Which of 9 crystals that contain hafnium has a formation energy of −1.9849 eV/atom, within 0.0900 eV/atom? We calculate the formation energy with PBEsol in VASP 6.6.1, one candidate at a time.

Here is the mean nearest-neighbour distance for each candidate, taken from earlier calculations.

| candidate | structure | mean nearest-neighbour distance (Å) |
|---|---|---|
| HfSnO3 | Pnma | 2.1176 |
| ZrHf2TiSe8 | I-42m | 2.5521 |
| Zr2HfTaO8 | C222 | 2.0361 |
| HfNb2C | P6_3/mmc | 2.4090 |
| ZrHfB2 | P4/mmm | 2.4121 |
| Hf2Al3Cu | Cm | 2.5922 |
| Zr2Hf3N5 | C2/m | 2.2363 |
| HfV3O8 | C222 | 1.9105 |
| CaHfCu7Hg3 | Pm | 2.5510 |

Among crystals that contain hafnium, earlier results link mean nearest-neighbour distance and formation energy: those with a larger mean nearest-neighbour distance mostly have a higher formation energy. This helps us pick. For ZrHfB2, the first candidate, the formation energy is −0.4134 eV/atom. The result is above the target. Next: a crystal with a smaller mean nearest-neighbour distance, namely HfSnO3 (2.1176 Å). Result: −2.6096 eV/atom. From a straight line through the two most recent points, a mean nearest-neighbour distance of about 2.2014 Å is expected to meet the target. Among those left, Zr2Hf3N5 (2.2363 Å) is nearest, and its result is −1.9833 eV/atom. That matches the target. The search stops here.